At which biaxial strain in the (001) plane does the volume per atom of Ge3P2N2 (Pm) reach 16.642 Å³, within 0.030 Å³? I answered this with PBE calculations in VASP. Runs are possible at -2, -1, 0, +1 and +2 % and at no other settings.

First run: −1 %, result 16.291 Å³. The result so far is too low. Since stretching a crystal usually gives it more volume, I moved to +1 %, which gives 16.626 Å³. This meets the target of 16.642 Å³ within the tolerance, and I stopped after two runs.